**Searching crystals that contain oxygen for a given longitudinal speed of sound**

The task in this entry is to find, among 8 crystals that contain oxygen, one whose longitudinal speed of sound is 5.39 km/s within 0.20 km/s. Each candidate is calculated separately with SevenNet-0 in SevenNet. I list the candidates with their mean atomic mass, which is known in advance.

```
candidate                  mean atomic mass (u)
MgGeO3 (Pnma)                             28.99
ZnAl4CuO8 (F-43m)                         26.06
Mn2CuO3 (I4/mmm)                          36.90
Eu3GaO (Pm-3m)                           108.32
Ca4BiSbO (Cmcm)                           72.44
RuPbO3 (cubic perovskite)                 71.25
Li2Pd4BiAsO8 (P4mm)                       53.22
SiSn3O8 (R-3)                             42.68
```

Earlier results for crystals that contain oxygen show that those with a higher mean atomic mass mostly have a lower longitudinal speed of sound, and I use this to guide the choice.

1. Beginning with Li2Pd4BiAsO8, I get 3.53 km/s.
2. Too low. I therefore pick ZnAl4CuO8, whose mean atomic mass is lower at 26.06 u, and obtain 7.96 km/s.
3. The linear estimate through the last two points is a mean atomic mass of 41.82 u. The nearest candidate still open is SiSn3O8, with 42.68 u. The result is 7.26 km/s.

The search ends without a match. From the results so far and the rule that guided the search, the wanted crystal should have a mean atomic mass between 42.68 u and 53.22 u, but none of the untried candidates falls in that range. The closest result was that of Li2Pd4BiAsO8, at 3.53 km/s.